# Tuning the minimum direct gap of Si2GeO6 (C222) through the strain along [001] under uniaxial stress

The aim of this part of the work was to locate the strain along [001] under uniaxial stress for which the minimum direct gap of Si2GeO6 (C222) equals 4.552 eV within a tolerance of 0.007 eV. The calculations were carried out with PBE in VASP. Since runs are possible only at -2, -1, 0, +1 and +2 %, the answer is restricted to these values.

Starting at 0 %, we obtain 4.533 eV.

This value is too low, and since a single run does not show in which direction to proceed, a second calculation was performed at -2 %, giving 4.598 eV.

From a linear estimate through the previous two runs, the target should lie at about -0.6 %. The closest setting that can be used is -1 %, and it gives 4.568 eV.

Between the neighbouring settings -1 % and 0 % the result passes the target of 4.552 eV, yet neither setting gives a value within the tolerance, so the search concluded without a match. The nearer result belongs to -1 % (4.568 eV), and interpolating linearly suggests the target would be met at about -0.5 %.

A complete record of the runs discussed above is given in the table that follows, in the order of their execution.

```
strain (%)  minimum direct gap (eV)
0                             4.533
-2                            4.598
-1                            4.568
```